# Search among crystals with the bcc structure by density of states near the Fermi level

Using GPAW 26.7.0 and PW91, the density of states near the Fermi level of 10 crystals with the bcc structure is calculated one candidate at a time until a value of 1.68 states/eV per atom within 0.06 states/eV per atom is found. The table below lists the mean nearest-neighbour distance of each candidate, taken from earlier calculations.

| candidate | mean nearest-neighbour distance (Å) |
|---|---|
| Ag | 2.86 |
| Ta | 2.87 |
| W | 2.76 |
| Fe | 2.46 |
| Nb | 2.86 |
| Cd | 3.11 |
| V | 2.60 |
| Ni | 2.42 |
| Mo | 2.74 |
| Ru | 2.64 |

The choice is guided by earlier results for crystals with the bcc structure, in which a larger mean nearest-neighbour distance mostly came with a lower density of states near the Fermi level.

A value of 0.64 states/eV per atom is calculated for the first candidate, Mo.

A smaller mean nearest-neighbour distance is sought because the last value is too low. The candidate Ni (2.42 Å) is taken and gives 1.64 states/eV per atom.

This crystal is therefore the one sought, and the search ends after two runs.